Calculations with PBE in VASP, done one candidate at a time, are used to find which of 10 sulfur-doped crystals has a change in volume per atom of −1.632 % within 0.300 %. From earlier calculations, the distance to the site's neighbours of every candidate is already known:

\begin{tabular}{lrrr}
\hline
candidate & crystal structure & defect & mean distance to neighbours (Å) \\
\hline
NiMoP & P-62m & S-doped, cell of 27 atoms & 2.24 \\
TlI & rock salt & S-doped, cell of 32 atoms & 3.08 \\
Al3InAs4 & P-43m & S-doped, cell of 32 atoms & 2.53 \\
B2PN & Cm & S-doped, cell of 24 atoms & 1.94 \\
MoB2 & P6\_3/mmc & S-doped, cell of 48 atoms & 1.87 \\
Sc2H3F3 & R32 & S-doped, cell of 32 atoms & 2.18 \\
YSc3AlN5 & R3m & S-doped, cell of 30 atoms & 2.50 \\
HgCdSe2 & P3m1 & S-doped, cell of 36 atoms & 2.60 \\
PdSe2 & Pa-3 & S-doped, cell of 24 atoms & 2.50 \\
Li2CN2 & I4/mmm & S-doped, cell of 45 atoms & 1.62 \\
\hline
\end{tabular}

Among sulfur-doped crystals, a larger distance to the site's neighbours has mostly gone with a smaller change in volume per atom in earlier results, and the search uses this to choose.

For S-doped B2PN, the first candidate, the calculation gives 5.324 %. With the result too high, S-doped HgCdSe2 is chosen for its larger distance to the site's neighbours of 2.60 Å. It returns −0.740 %. Too high a value calls for a larger distance to the site's neighbours. The candidate S-doped TlI, with 3.08 Å, is calculated next and gives −3.817 %. Results so far, together with the search rule, put the distance to the site's neighbours of the sought crystal between 2.60 Å and 3.08 Å. Among the untried candidates, none lies in this range, so the search stops here after three runs. The closest value, −0.740 %, was that of S-doped HgCdSe2.